The task is to find the number of layers at which SnO (P4/nmm) has a band gap of 1.056 eV, to within 0.100 eV. The band gap is calculated with PBE+D3(BJ) in CP2K 2026.2. The available settings are 1, 2, 3 and 4 layers, and no other values can be run.

Starting at 3 layers, we obtain 0.598 eV. Too low so far. To learn which way the value moves, we make a second run at 4 layers, which gives 0.374 eV.

The direction was wrong, so we go to the other side and run at 2 layers. The result is 1.098 eV. That result is close enough to 1.056 eV, and the search stops after three runs.